Which of 9 crystals that contain indium has a mean nearest-neighbour distance of 2.588 Å, within 0.008 Å? The candidates are calculated one by one with HISS+SOC in the unnamed code. The following table gives the mean atomic mass of every candidate, which is known in advance.

```
candidate            mean atomic mass (u)
Al3Ga2InP6 (P3m1)                      43
Al5Ga2InSb4As4 (P1)                    73
Al5In3Sb4As4 (Cm)                      79
AlIn3P4 (P3m1)                         62
AlIn3Sb4 (P3m1)                       107
AlIn3As4 (P3m1)                        84
Al5GaIn2Sb4As4 (P1)                    76
Al3Ga2InSb6 (P3m1)                     89
Al3Ga2InAs6 (P3m1)                     65
```

In earlier results for crystals that contain indium, the mean atomic mass and the mean nearest-neighbour distance mostly rise together: a higher mean atomic mass goes with a larger mean nearest-neighbour distance. This is used to select candidates.

For Al5In3Sb4As4, the first candidate, the calculated mean nearest-neighbour distance is 2.537 Å. With the value too low, Al3Ga2InSb6 is chosen next for its higher mean atomic mass of 89 u. Its result is 2.667 Å. A straight line through the last two results puts the target at a mean atomic mass of about 83 u. Of the remaining candidates, AlIn3As4 comes nearest (84 u), and it gives 2.555 Å. After three runs, no crystal satisfying the criterion has been found. The results obtained and the rule that directed the search indicate a mean atomic mass in the range from 84 u to 89 u for the wanted crystal. No candidate that has not yet been tried lies in this range. The nearest value recorded is 2.555 Å, for AlIn3As4.